Calculations with PBEsol in GPAW are used to find at which strain along [001] under uniaxial stress the volume per atom of Na2SrGeS4 (I-42m) comes to 23.95 Å³, within 0.04 Å³. Runs are possible only at -3, -1.5, 0, +1.5 and +3 %.

The search begins at 0 %, which gives 23.62 Å³.

The last result is too low, and stretching a crystal usually gives it more volume. The next setting is +3 %. It yields 23.96 Å³.

This lies within the tolerance. The search stops here, after two runs.

For exactly 23.95 Å³, interpolation between runs gives a setting of about +2.91 %.